Among 8 crystals that contain aluminium, we look for one whose quasiparticle mass enhancement is 1.496, give or take 0.020, using PBEsol+DMFT in w2dynamics 1.1.5 on the bands of Quantum ESPRESSO 7.5 to calculate one candidate after another. These calculations start from structures that had already been relaxed with r2SCAN. The DMFT results are for the paramagnetic state at 600 K.

The table shows the maximum lasting d-shell moment for every candidate, taken from earlier calculations.

```
candidate,structure,max. lasting moment of a d shell (μB)
Al2CoCu,Cmme,0.040
AlWMo2,P4_2/mmc,0.000
Al4Ni3Ag,Cmmm,0.041
NbAl3,Cu3Au type,0.105
Al3WMo2O12,C2/m,0.310
AlNi4,I4/m,0.153
AlCoGe,P4_2/mmc,0.106
Al3Co2,P-3m1,0.191
```

A pattern from earlier results for crystals that contain aluminium helps here: those whose maximum lasting d-shell moment is larger mostly have a quasiparticle mass enhancement that is larger.

Calculated first, AlWMo2 yields a quasiparticle mass enhancement of 1.068. The result lies below the target. We move to a crystal with a larger maximum lasting d-shell moment, Al3Co2 (0.191 μB), and get 1.336. A linear estimate from the last two results points to a maximum lasting d-shell moment near 0.305 μB. The closest remaining candidate is Al3WMo2O12, with 0.310 μB, and its result is 1.483. This crystal meets the target, and the search stops here.